**Matching a target effective electron mass within a set of crystals of space group P3m1**

We have 11 crystals of space group P3m1 and want the one with an effective electron mass of 0.374 mₑ, allowing 0.020 mₑ. The effective electron mass is calculated with LDA in FLEUR MaX-R8.1 for one candidate at a time. All calculations start from structures relaxed beforehand with PBEsol. Earlier calculations give the band gap of each candidate, listed in the table below.

| candidate | band gap (eV) |
|---|---|
| BaAlGeH | 0.66 |
| LaAlInN3 | 0.52 |
| YAlInN3 | 1.49 |
| Zn2BeS3 | 2.64 |
| Al3BAs2P2 | 0.59 |
| Al3As2P | 1.28 |
| LuYO3 | 4.13 |
| LaScO3 | 3.47 |
| ScAlInN3 | 1.58 |
| CdSiCS | 0.52 |
| YAlO3 | 2.85 |

For crystals of space group P3m1, a larger band gap mostly goes with a larger effective electron mass, according to earlier results. This helps us decide which candidate to try.

1. Our first run is for Zn2BeS3, which gives 0.210 mₑ.
2. We need a higher result, which points to a larger band gap. LaScO3, with 3.47 eV, gives 1.032 mₑ.
3. A linear estimate gives a band gap of about 2.81 eV for the target. The nearest remaining candidate is YAlO3 (2.85 eV), which gives 0.385 mₑ.

We are within the tolerance now, so the search stops here with this crystal after three runs.